This entry searches for the pressure at which the volume per atom of Lu2Ge2O5 (P-3m1) is 13.65 Å³, allowing 0.09 Å³. PBEsol calculations in CP2K supply the values. Runs are possible only at the following settings: 0, 2, 4 and 8 GPa.

The first run, at 0 GPa, gives 14.72 Å³. The value so far is too high. Since pressure lowers the volume per atom, the next run moves to 4 GPa, which gives 13.36 Å³. The results at 0 GPa and 4 GPa bracket the target. A run at 2 GPa, between the two, gives 13.69 Å³. The result is within the tolerance, so no further runs are needed. The search took three runs in total. To reach exactly 13.65 Å³, the interpolation between runs suggests about 2.24 GPa.